## Searching crystals that contain niobium for a given effective hole mass

Consider 11 crystals that contain niobium. Using PBEsol in SIESTA 5.4.2, we calculate the effective hole mass candidate by candidate until one reaches 0.9 mₑ within 0.1 mₑ.

We start from what earlier calculations have already established, namely the band gap of each candidate, given in the table that follows.

```
candidate   structure  band gap (eV)
BaNbSbO6         P312           2.22
Ta3NbO10         Pmm2           1.62
Ba2ScNbO6        Pmm2           0.87
NbInC2         P6_3mc           0.40
Nb2MoO8          Cmm2           1.16
Nb2SnPb3O9         Cm           1.07
NbInS4            I-4           0.81
Li16Nb2P8O        R-3           1.77
TaNbV2O10          Pm           1.66
NbCu3Te2S2       Cmm2           0.98
Nb2GeO6         P-3m1           1.39
```

For crystals that contain niobium, earlier results indicate that band gap and effective hole mass mostly rise together: those with a larger band gap tend to have a larger effective hole mass. We let this steer the search.

Beginning with NbInC2, we find 0.6 mₑ. This is too low, so we turn to a crystal with a larger band gap: NbInS4, whose band gap is 0.81 eV. It gives 0.9 mₑ. This crystal is therefore the one we were looking for.